Among 13 crystals that contain titanium, a crystal is sought whose formation energy is −0.7202 eV/atom, to within 0.1000 eV/atom. For this purpose the formation energy is calculated candidate by candidate with r2SCAN using VASP 6.6.1. From earlier calculations, the mean nearest-neighbour distance is known for each of the candidates. The table below gives these values.

| candidate | structure | mean nearest-neighbour distance (Å) |
|---|---|---|
| CaTiO3 | Imma | 2.030 |
| HfTiPb2O6 | Fm-3m | 2.145 |
| Ti3VSi2Ge2 | Pmmm | 2.576 |
| TiNbN2 | R-3m | 2.140 |
| TiVSi4 | P2_1/m | 2.466 |
| TiMoP2 | Imm2 | 2.461 |
| ZrHfTiO6 | P3m1 | 2.113 |
| CaTi2O5 | Cmcm | 1.865 |
| Hf2Ti2CN3 | R-3m | 2.198 |
| TiSnPb2O6 | P4/mmm | 2.140 |
| TiTaNbN3 | Imm2 | 2.138 |
| ZrTiMoN3 | I4mm | 2.122 |
| Sr2HfTiO6 | I4/m | 2.109 |

In earlier results for crystals that contain titanium, the formation energy mostly rises with the mean nearest-neighbour distance, a larger mean nearest-neighbour distance going with a higher formation energy. This trend guides the selection. The calculation is first performed for CaTiO3, yielding a formation energy of −3.4772 eV/atom. To raise the result, a crystal with a larger mean nearest-neighbour distance is required, and TiMoP2, with 2.461 Å, is selected. It gives −0.9760 eV/atom. If the last two results are joined by a straight line, the target corresponds to a mean nearest-neighbour distance of about 2.505 Å. Among the remaining crystals, TiVSi4, at 2.466 Å, lies nearest. It yields −0.3944 eV/atom. It is expected, on the evidence of the completed runs and of the search rule, that the wanted crystal has a mean nearest-neighbour distance between 2.461 Å and 2.466 Å. No untried candidate is found in this interval, so the search ends here. Of the crystals computed, TiMoP2 came closest, with −0.9760 eV/atom.